This search looks for the biaxial strain in the (001) plane at which the mean nearest-neighbour distance of Mg4Te3Se (Cm) comes to 2.697 Å, to within 0.002 Å. PBE calculations, run in GPAW 26.7.0. Runs are possible only at -1.5, 0, +1.5 and +3 %.

The first calculation, at +1.5 %, returns 2.720 Å.

Current result: too high. Because stretching a crystal usually moves its atoms apart, -1.5 % is the setting to try next. The run gives 2.698 Å. 2.698 Å at -1.5 % is within tolerance. Search closed after two runs.